For Sc2TeSe2 (single layer), I searched for the biaxial strain in its plane that sets its band gap to 1.960 eV, within 0.020 eV, using HSEsol in the unnamed code. The atomic positions and cells had been relaxed with PBEsol before I ran these calculations. The settings available to me were limited to 0, +1.2, +2.4 and +3.6 %.

At 0 %, the result is 1.706 eV.

Because I had started at an extreme setting and fallen short, there was only one direction left to go. I moved to +2.4 % and obtained 1.966 eV.

That result lies within the tolerance, so two runs were all it took.

By interpolation between the runs, 1.960 eV itself lies at about +2.34 %.